The aim is to find, among 9 crystals that contain oxygen, a crystal whose maximum zone-centre phonon frequency without LO shift equals 723.29 cm⁻¹ to within 10.00 cm⁻¹. Candidates are evaluated successively by PBEsol calculations with the unnamed plane-wave code.

Earlier calculations provide the mean nearest-neighbour distance for every candidate, as summarised in the following table.

```
candidate    structure  mean nearest-neighbour distance (Å)
Ta3GeO8          I-42m                                1.970
Hf3N2O3           Cmcm                                2.083
HfNbPb2O6         Pmm2                                2.122
Ba2ScBiO6          R-3                                2.230
Al2SiGeO7           Cm                                1.704
Ba2ZrHfO6       P4/mmm                                2.254
GeO2             I-42d                                1.755
Sr2MnO3           Immm                                2.113
CaGeSnPb5O2       Amm2                                2.531
```

As earlier results for crystals that contain oxygen show, candidates whose mean nearest-neighbour distance is larger usually have a maximum zone-centre phonon frequency without LO shift that is lower. The search is steered by this trend.

The initial candidate, Sr2MnO3, returns a maximum zone-centre phonon frequency without LO shift of 538.33 cm⁻¹. With the result too low, Ta3GeO8 is selected for its smaller mean nearest-neighbour distance (1.970 Å). Its calculated value is 743.30 cm⁻¹. A linear estimate from the two most recent results suggests a mean nearest-neighbour distance of approximately 1.984 Å. The nearest remaining candidate is Hf3N2O3, with 2.083 Å, which yields 720.58 cm⁻¹. With this result, the desired crystal has been found after three runs in total.